The biaxial strain in the (001) plane is varied until the band gap of KF (rock salt) equals 6.026 eV to within 0.010 eV. Each run is a calculation with PBEsol in VASP 6.6.1. Runs can be carried out at -1, 0, +1 and +2 % only.

The first run, at 0 %, gives 6.127 eV.

The target has been exceeded. A second point is needed to determine the direction, so a run at +1 % follows, giving 6.032 eV. This value agrees with the target of 6.026 eV within the tolerance, so no further run is required.